Which of 11 crystals that contain germanium has a maximum zone-centre phonon frequency without LO shift of 340.8 cm⁻¹, within 9.0 cm⁻¹? We calculated the maximum zone-centre phonon frequency without LO shift with PET-OMat-S in UPET 0.3.1, one candidate at a time. For each candidate, the mean nearest-neighbour distance is known from earlier calculations, as shown in the following table.

| candidate | mean nearest-neighbour distance (Å) |
|---|---|
| Hf4Ni7Ge6 (Im-3m) | 2.537 |
| Pd8Si7Ge (Pm) | 2.462 |
| Si4Ge5Pb (R3m) | 2.455 |
| NiIrSiGe (Pm) | 2.398 |
| Mn2CoRuGe2 (P-6m2) | 2.467 |
| Ca3GeAs (Pm-3m) | 2.982 |
| Pt4GeSe5 (R-3m) | 2.648 |
| HfSiGe2 (P-4m2) | 2.490 |
| Ac4MgHgGe2 (R-3m) | 3.421 |
| IrMoSiGe (Pmm2) | 2.612 |
| CdGeSbN (P3m1) | 2.177 |

For crystals that contain germanium, earlier results show that the maximum zone-centre phonon frequency without LO shift is mostly lower where the mean nearest-neighbour distance is larger. The search made use of this.

1. We began with Pd8Si7Ge, which gives 358.4 cm⁻¹.
2. The value is too high. The next candidate, HfSiGe2, has a larger mean nearest-neighbour distance of 2.490 Å and gives 336.5 cm⁻¹.

This crystal meets the target of 340.8 cm⁻¹, and the search ends.